### Finding the strain along [100] under uniaxial stress that gives CrMoO4 (Cmmm) the wanted mean nearest-neighbour distance

The goal is a mean nearest-neighbour distance of 1.953 Å for CrMoO4 (Cmmm), within 0.001 Å. We change the strain along [100] under uniaxial stress and calculate the mean nearest-neighbour distance with PBE, using VASP. You can run the calculation at -1, 0, +1 and +2 %, but at no other setting.

At -1 %, the first run gives 1.941 Å. The value so far is too low. Since stretching a crystal usually moves its atoms apart, we move to 0 %. It gives 1.947 Å.

From the last two runs, a straight line points to about +1.0 %. We use +1 %, the nearest available setting. The result is 1.952 Å. This lies within the tolerance. The search took three runs.

The table below lists all runs in the order in which they were made.

| strain (%) | mean nearest-neighbour distance (Å) |
|---|---|
| -1 | 1.941 |
| 0 | 1.947 |
| 1 | 1.952 |